Adjusting the pressure to reach a target lattice parameter a in Ba2Zr6BCl17 (I4/m)

We look for the pressure at which Ba2Zr6BCl17 (I4/m) has a lattice parameter a of 11.26 Å. A result within 0.02 Å of this counts as a match. All runs use PBEsol in Quantum ESPRESSO 7.5. To answer this, we work with a short list of settings: 0, 0.5, 1 and 1.5 GPa. No other settings can be used for the runs.

We begin at 0 GPa. This first run gives 11.50 Å. At this point the result is too high. Here a basic fact helps us: pressure usually shortens the lattice parameters. Following it, we choose 1 GPa for the next run and obtain 11.27 Å. Because this is within the tolerance, the search is finished after two runs.